We search 12 films that contain niobium for a density of states near the Fermi level of 1.757 states/eV per atom, within 0.020 states/eV per atom, calculating one candidate at a time with PBE in GPAW.

The candidates and their mean nearest-neighbour distances, as found in earlier calculations, are these:

| candidate | crystal structure | film | mean nearest-neighbour distance (Å) |
|---|---|---|---|
| NbNiSi(101) | P4_2/mmc | 13.2 Å | 2.369 |
| TaNb2C3(001) | Immm | 14.3 Å | 2.188 |
| TaNbAl6(010) | C2/m | 3.9 Å | 2.657 |
| Hf2TaNbC4(010) | C2/m | 4.8 Å | 2.195 |
| HfNbCN(110) | P4/mmm | 6.7 Å | 2.191 |
| Zr2TiNbSi4(100) | – | 8 Å, Nb at the surface | 2.515 |
| NbAlRu2(110) | Heusler | 6.6 Å | 2.610 |
| ZrNbC2(11-20) | R-3m | 8.1 Å | 2.176 |
| NbGe2(0001) | P6_222 | 11.4 Å | 2.636 |
| TaNbSi(11-20) | – | 8 Å, Si at the surface | 2.508 |
| Hf2Nb(11-20) | – | 10 Å, Nb at the surface | 2.882 |
| NbC(110) | zinc blende | 6.8 Å | 2.031 |

Earlier results for films that contain niobium show that those with a larger mean nearest-neighbour distance mostly have a higher density of states near the Fermi level. This guides the choice among the candidates.

The first candidate is TaNbSi(11-20), with a density of states near the Fermi level of 0.824 states/eV per atom. This is too low, so a crystal with a larger mean nearest-neighbour distance is next: Hf2Nb(11-20), with 2.882 Å. It gives 1.770 states/eV per atom. The search stops here, since this crystal meets the requirement. It took two runs.